Which of 13 crystals that contain nickel has a mean nearest-neighbour distance of 2.572 Å within 0.010 Å? The mean nearest-neighbour distance is calculated with MACE-MPA-0 in MACE, one candidate at a time.

Each candidate's mean atomic mass, already known, is listed in the table.

| candidate | structure | mean atomic mass (u) |
|---|---|---|
| Ni2Pd4Sn3 | Amm2 | 99.9 |
| Fe7Ni2 | P-31m | 56.5 |
| CoNi3Si8 | C2/m | 38.3 |
| LuYInNi2 | Amm2 | 99.2 |
| NiIrRu2 | P3m1 | 113.3 |
| Ni2AuSn | Amm2 | 108.3 |
| LaNi4Au | P-6m2 | 95.1 |
| La2ZnGaNi8 | P-6m2 | 73.5 |
| NiPd | P4/nmm | 82.6 |
| NiAuO2 | R-3m | 71.9 |
| FeNi2Pt | P-6m2 | 92.1 |
| CoNi2PtMo4 | P4/mmm | 94.4 |
| CoNiRu | I4mm | 72.9 |

Previous results for crystals that contain nickel link a higher mean atomic mass mostly to a larger mean nearest-neighbour distance, and the choice is based on this. The first candidate, FeNi2Pt, gives 2.523 Å. Too low. The next candidate has a higher mean atomic mass: Ni2Pd4Sn3, at 99.9 u, gives 2.634 Å. A straight line through the last two results puts the target at a mean atomic mass of about 95.5 u. Of those left, LaNi4Au (95.1 u) comes nearest and gives 2.576 Å. The search therefore ends here, with this crystal as the one sought.